Using VASP 6.6.1 and PBE, the formation energy is calculated for candidates from a set of 13 crystals of space group P4/mmm, one at a time, until a value within 0.10 eV/atom of -0.73 eV/atom is found. The candidates and their mean nearest-neighbour distance, as obtained in earlier calculations:

| candidate | mean nearest-neighbour distance (Å) |
|---|---|
| BaCrO2 | 2.2005 |
| Sn2Pb2TeSe2S | 3.0048 |
| La3Al2RuO9 | 2.0728 |
| NaLiAl2Se4 | 2.6290 |
| Zn2GaNi3 | 2.5082 |
| ZnAlAg6 | 2.8885 |
| Co6WMo | 2.5363 |
| Ca6SbPCl6 | 2.8663 |
| Sr2HfSnO6 | 2.2262 |
| Al2CoCuRu2 | 2.5381 |
| TiMnCd2O6 | 2.0472 |
| Al5Ni2Cu3 | 2.5360 |
| In2TeS | 3.1349 |

Selection rule, valid for crystals of space group P4/mmm: a larger mean nearest-neighbour distance mostly indicates a higher formation energy, according to earlier results.

The first candidate is In2TeS. Its formation energy is -0.09 eV/atom. Since the value exceeds the target, the search moves to a smaller mean nearest-neighbour distance. ZnAlAg6, at 2.8885 Å, gives -0.04 eV/atom. The outcome for ZnAlAg6 does not follow the rule of thumb, so mean nearest-neighbour distance cannot be the only relevant quantity. The search continues with the remaining candidates. To lower the result, NaLiAl2Se4 is chosen, whose mean nearest-neighbour distance is smaller (2.6290 Å). Its value is -0.70 eV/atom. The value lies within the tolerance around the target of -0.73 eV/atom, so this crystal is the one sought.